Which of the 10 crystals that contain copper has a minimum direct gap of 0.90 eV, to within 0.06 eV? The minimum direct gap is calculated for one candidate at a time with r2SCAN in GPAW 26.7.0. The crystal structures were relaxed beforehand with PBE. The mean atomic mass of each candidate is already known and is listed below.

| candidate | mean atomic mass (u) |
|---|---|
| InCuTe2 (I-42d) | 108.39 |
| AlGaCu2O4 (P2/m) | 35.97 |
| ScInCu2O4 (P2/m) | 43.86 |
| CuCl (wurtzite) | 49.50 |
| In2CuAgS4 (I-4) | 66.16 |
| CuAgCl2 (P3m1) | 60.58 |
| ScCuS2 (P3m1) | 43.16 |
| ScGaCu2O4 (P2/m) | 38.22 |
| ScZn2CuSe4 (I-42m) | 69.39 |
| ScAlCu2O4 (P2/m) | 32.88 |

Earlier results for crystals that contain copper show that those with a higher mean atomic mass mostly have a smaller minimum direct gap, and this guides the choice of the next candidate. The calculation for AlGaCu2O4, the first candidate, yields a minimum direct gap of 1.61 eV. As the value exceeds the target, a crystal with a higher mean atomic mass is chosen next. This is CuAgCl2, at 60.58 u, and the result is 0.58 eV. The last two results, joined by a straight line, indicate a mean atomic mass of around 52.93 u. The closest candidate still available is CuCl (49.50 u). Its result is 0.91 eV. This is the crystal the search was looking for, so it ends here.